For TiRu (CsCl type), the pressure was varied to bring the mean nearest-neighbour distance to 2.6569 Å, within 0.0020 Å. Each run was a PBE calculation in ABINIT 10.8.3. Calculations could be done only for the settings 0, 3, 6 and 9 GPa, and no values between or beyond these were available.

The search began at 0 GPa, with a result of 2.6697 Å.

At this point the value was too high. From physics, pressure usually brings the atoms closer together. Following this, 3 GPa was run next and gave 2.6576 Å.

Since this lay within the tolerance, no further runs were needed, and two runs had been made in total.